To find the biaxial strain in the (0001) plane that gives GaBP2 (R3m) a phonon-limited hole mobility at 300 K in the strained plane of 590.0 cm²/(V s) (within 8.0 cm²/(V s)), I ran a series of PBE+D3(BJ) calculations in Quantum ESPRESSO. Mobilities combine HSE06 bands (VASP) with GGA electron–phonon couplings (Quantum ESPRESSO). Runs can be set up at 0, +1, +2 and +3 %, but not at any setting other than these.

A first run at 0 % comes out at 701.3 cm²/(V s). At an end of the range, the first value was too high. There is nothing further out to try, so the search steps inward to +1 %, where the value is 646.7 cm²/(V s). A straight line through the last two runs reaches the target at about +2.0 %. The nearest available setting is +2 %, which gives 592.8 cm²/(V s). That counts as a match for the target, and the search is finished after three runs.